We want the biaxial strain in the (11-20) plane that brings the density of Mn3Pt2W3 (P-6m2) to 15.928 g/cm³, to within 0.100 g/cm³. Calculations with PET-OMat-S in UPET are used to find it. In this workflow the setting can take the values -3, -1.5, 0, +1.5 and +3 % and nothing in between.

The first run, at 0 %, gives 16.425 g/cm³. The next run uses +3 %. It was chosen because the value so far is too high and because stretching a crystal usually lowers its density. The result is 15.572 g/cm³. A linear estimate based on the last two runs points to about +1.7 %. At +1.5 %, the closest setting available, we obtain 16.122 g/cm³. The target of 15.928 g/cm³ lies between the results for +1.5 % and +3 %, which are neighbouring settings, but neither result is within the tolerance. The closer of the two is +1.5 %, with 16.122 g/cm³. A straight line between the two results reaches the target at about +2.0 %.